The question addressed here is what biaxial strain in the (0001) plane gives SiGe15 (P3m1) a volume per atom of 23.762 Å³, allowing a deviation of 0.060 Å³. It is answered by calculations with SevenNet-l3i5 in SevenNet 0.13.0. The setting may take the values -1, 0, +1 and +2 % and no others.

The search begins at −1 %, where the result is 23.296 Å³. The result up to this point is too low. Given that stretching a crystal usually gives it more volume, the setting +1 % is taken next, and it gives 23.881 Å³.

The next setting, 0 %, lies between −1 % and +1 %, whose results straddle the target. It gives 23.585 Å³. The target of 23.762 Å³ lies between the results for 0 % and +1 %, which are neighbouring settings, but neither result falls within the tolerance. The closer of the two is +1 %, with 23.881 Å³. Linear interpolation between the two results places the target at about +0.6 %.